### Strain along [11-20] under uniaxial stress as a means of setting the uniaxial stress of RuMo (WC type)

This page records a search for the strain along [11-20] under uniaxial stress that brings the uniaxial stress of RuMo (WC type) to −5.2 GPa (tolerance 0.5 GPa), using MACE-MPA-0 as implemented in MACE 0.3.16. The setting may take the values -2, -1, +1 and +2 % and no others.

A first calculation at +2 % gives a value of 4.2 GPa. The result up to this point is too high. Given that more stretching needs more tensile stress, the setting −1 % is taken next, and it gives −2.4 GPa. Fitting a straight line to the two most recent points suggests about −2.3 %. The closest setting that can be used is −2 %, where the result is −5.1 GPa. This result is close enough to the target, within the stated tolerance, and the search ends at this point.